**Which of the crystals that contain magnesium has the wanted band gap**

This entry searches 14 crystals that contain magnesium for a band gap of 3.11 eV, within 0.20 eV. Each candidate is calculated in turn with HSE06@PBE in GPAW. Before these calculations, each structure had been relaxed with PBEsol. For all candidates, the mean atomic mass is known in advance. It is listed here.

```json
[
  {"candidate": "Mg3HgO4 (Cm)", "mean atomic mass (u)": 42.19},
  {"candidate": "Mg6Te5Se (Cm)", "mean atomic mass (u)": 71.90},
  {"candidate": "MgCdSe2 (Aem2)", "mean atomic mass (u)": 73.66},
  {"candidate": "MgZnAl4S8 (F-43m)", "mean atomic mass (u)": 32.44},
  {"candidate": "NaMgAs (P4/nmm)", "mean atomic mass (u)": 40.74},
  {"candidate": "MgZnCd4Te6 (Cm)", "mean atomic mass (u)": 108.74},
  {"candidate": "MgSiO3 (R32)", "mean atomic mass (u)": 20.08},
  {"candidate": "MgIn2O4 (spinel)", "mean atomic mass (u)": 45.42},
  {"candidate": "BaNa2MgP2O8 (P-3m1)", "mean atomic mass (u)": 28.40},
  {"candidate": "MgAl4CdS8 (F-43m)", "mean atomic mass (u)": 35.79},
  {"candidate": "Sr2MgMoO6 (I4/m)", "mean atomic mass (u)": 39.15},
  {"candidate": "SrMgHf2O6 (I-42m)", "mean atomic mass (u)": 56.49},
  {"candidate": "MgAg2SiTe4 (I-4)", "mean atomic mass (u)": 97.32},
  {"candidate": "Mg3ZnSe4 (P-6m2)", "mean atomic mass (u)": 56.77}
]
```

Earlier results for crystals that contain magnesium show that a higher mean atomic mass mostly goes with a smaller band gap. This guides the choice of candidates. The search starts with BaNa2MgP2O8. The result is 6.87 eV. Too high. MgCdSe2 is chosen next for its higher mean atomic mass of 73.66 u. The result is 2.37 eV. The last two points, joined by a straight line, reach the target near a mean atomic mass of 66.22 u. Mg6Te5Se is the nearest candidate left (71.90 u). It gives 3.02 eV. The search ends with this crystal, after three runs. Its result is within the tolerance.